At what strain along [100] under uniaxial stress does WMoO6 (Pmm2) reach a mean nearest-neighbour distance of 1.8556 Å, within 0.0020 Å? To find out, I run calculations with PET-OMat-S in UPET 0.3.1. Runs are possible only at the following settings: -1.5, 0, +1.5 and +3 %.

First run: at -1.5 %, the value is 1.8350 Å. The value so far is too low. Since stretching a crystal usually moves its atoms apart, the next run moves to 0 %, which gives 1.8461 Å. A linear estimate from the last two points puts the target near +1.3 %. I run at +1.5 %, the closest setting, and get 1.8565 Å. That is close enough to the target of 1.8556 Å, and the search stops after three runs.